Which biaxial strain in the (001) plane brings the strain normal to the plane of SnCO4 (Cc) to -0.6 %, within 0.1 %, was established by successive PET-MAD-S 1.6+D3(BJ) calculations with UPET. Only the settings -2, -1, +1 and +2 % can be examined, as the runs are restricted to these values.

The search begins at +2 %, where the value is -1.1 %.

Because a crystal that is stretched in a plane usually gets thinner across it, a result that is too low points to the side of the range where +1 % lies, and the run at that setting gave -0.6 %.

That result falls within the tolerance, which brought the search to an end.